Here we have 12 sheets that contain sulfur. We want one whose electron affinity is 3.96 eV, give or take 0.09 eV. The runs use r2SCAN in GPAW, one candidate at a time. The table shows the band gap for each candidate. These values come from earlier calculations.

| candidate | band gap (eV) |
|---|---|
| W2SeS3 | 1.8 |
| Zr2PtSe2S4 | 1.4 |
| Al4Se3S | 2.3 |
| Pt3Se4S2 | 1.6 |
| Al2In2SeS3 | 2.6 |
| PbS | 2.1 |
| Pb4SeS3 | 2.0 |
| TaReSe2S2 | 1.2 |
| ZrHf3Te2Se4S2 | 0.4 |
| ZrHfSn2S8 | 1.7 |
| Ge2Sb2S5 | 0.8 |
| Sc2Ge2S5 | 1.2 |

We choose the next candidate with a rule from earlier results. For sheets that contain sulfur, the electron affinity is mostly smaller when the band gap is larger. Our first choice is ZrHf3Te2Se4S2. The calculated electron affinity is 4.87 eV. The value is above the target. Next comes TaReSe2S2, whose band gap is larger at 1.2 eV. The result is 4.41 eV. Linear estimate puts the band gap at about 2.0 eV, so Pb4SeS3 (2.0 eV) is next. It gives 2.63 eV. A linear estimate through the two most recent results gives a band gap of about 1.4 eV. Of the candidates still available, Zr2PtSe2S4 lies nearest at 1.4 eV, and its result is 4.97 eV. The straight line through the last two results reaches the target at a band gap of about 1.7 eV, and ZrHfSn2S8 (1.7 eV) is closest among those left. It gives 5.29 eV. This goes against our guide. The result for ZrHfSn2S8 is further from the target. Clearly the band gap does not decide everything. The search goes on. Since the value is too high, a larger band gap is needed. W2SeS3 has 1.8 eV and gives 3.91 eV. This crystal meets the target of 3.96 eV. The search ends after six runs.